For In6TeSe3S2 (single layer), the biaxial strain in its plane is changed until the ionisation energy is 6.09 eV, within 0.01 eV. All runs are done with LDA in PySCF 2.15.1. The crystal structures were relaxed beforehand with another method, PBE. Only the values -1.2, 0, +1.2 and +2.4 % can be sampled in the calculations.

The search begins at 0 %, which gives 6.03 eV. The value is too low. With one run, the direction is not yet known. A second run at -1.2 % gives 6.09 eV. This is within the tolerance of the target. The search ends here.